Which of 13 crystals that contain nitrogen has an effective hole mass of 0.26 mₑ, within 0.05 mₑ? I calculate the effective hole mass one candidate at a time with LDA in SIESTA. The crystal structures were relaxed beforehand with PBEsol.

For each candidate, the minimum direct gap is already known from earlier calculations:

| candidate | structure | minimum direct gap (eV) |
|---|---|---|
| AlGa2BN4 | Cm | 3.0 |
| ScInC3N6 | R3c | 2.6 |
| AlBN2 | P3m1 | 5.4 |
| Al5GaN6 | P31m | 4.0 |
| MgZnSi2N4 | Pc | 4.3 |
| ScAlGa2N4 | P-42m | 3.0 |
| YScInN3 | Imm2 | 1.4 |
| ScGa5N6 | R3 | 2.3 |
| Ga5In2N7 | I-4m2 | 0.9 |
| GaAl3N4 | Pm | 3.7 |
| YScN2 | P3m1 | 1.9 |
| YAlN2 | P3m1 | 2.5 |
| B3P2N | Imm2 | 1.0 |

For crystals that contain nitrogen, earlier results show minimum direct gap and effective hole mass mostly rising together: a larger minimum direct gap usually means a larger effective hole mass. I pick candidates accordingly.

1. My first run is for MgZnSi2N4. The effective hole mass is 1.13 mₑ.
2. The result is above the target. Next is YScN2, whose minimum direct gap is smaller at 1.9 eV. It gives 0.44 mₑ.
3. A linear estimate places the target at about 1.3 eV in minimum direct gap. Among the remaining crystals, YScInN3 (1.4 eV) is nearest. Its result is 0.61 mₑ.
4. Against the rule of thumb, YScInN3 moved the value away from the target. The minimum direct gap does not decide everything. To bring the value down, we go to a smaller minimum direct gap. The candidate Ga5In2N7, at 0.9 eV, gives 0.28 mₑ.

This crystal fits the requirement. Search complete.